The target is an ionisation energy of 5.251 eV, within 0.100 eV. There are 10 films that contain oxygen to choose from. Each is calculated in turn with PBE in Quantum ESPRESSO 7.5.

The table below shows the mean nearest-neighbour distance for each candidate. The values come from earlier calculations.

```
candidate	crystal structure	film	mean nearest-neighbour distance (Å)
La2ScInO6(010)	P2_1/c	11.5 Å	2.1615
NbBO4(110)	I4_1/amd	4.4 Å	1.5855
SiO2(100)	P4_12_12	10.2 Å	1.5864
NbMnO4(100)	I-4m2	7.9 Å	1.8991
GeSnO4(010)	P2_1/c	7.0 Å	1.9036
CdO(110)	zinc blende	3.6 Å	2.1039
Cs2CuAgO2(010)	C2/m	5.9 Å	2.1953
CaHfO2F2(11-20)	R3m	5.6 Å	2.0696
Na2ZnGeO4(010)	C2/m	6.1 Å	1.9712
ZnGeO3(11-20)	R3c	10.2 Å	1.8859
```

For films that contain oxygen, earlier results link the mean nearest-neighbour distance and the ionisation energy. A larger mean nearest-neighbour distance mostly means a lower ionisation energy. The choice of candidates follows this rule. We start with Cs2CuAgO2(010), which gives 2.184 eV. This is too low, so the next candidate has a smaller mean nearest-neighbour distance: ZnGeO3(11-20), with 1.8859 Å. It gives 6.994 eV. The last two results, on a straight line, put the target near 1.9980 Å in mean nearest-neighbour distance. The nearest remaining candidate, Na2ZnGeO4(010) (1.9712 Å), gives 5.287 eV. The result is close enough to the target of 5.251 eV. This crystal is the answer, found after three runs.